At which biaxial strain in the (100) plane does the density of ZrHfTi2O8 (C2/m) come to 5.877 g/cm³, within 0.005 g/cm³? Calculations with r2SCAN in VASP give the answer. Results can be looked up for the settings -1, -0.5, 0, +0.5 and +1 %, but not for any intermediate setting.

A first calculation at 0 % yields 5.919 g/cm³.

At this point the result is too high. It is known that stretching a crystal usually lowers its density. The search therefore continues with +1 %, and the value becomes 5.874 g/cm³.

With this result the target of 5.877 g/cm³ is met, and the search ends.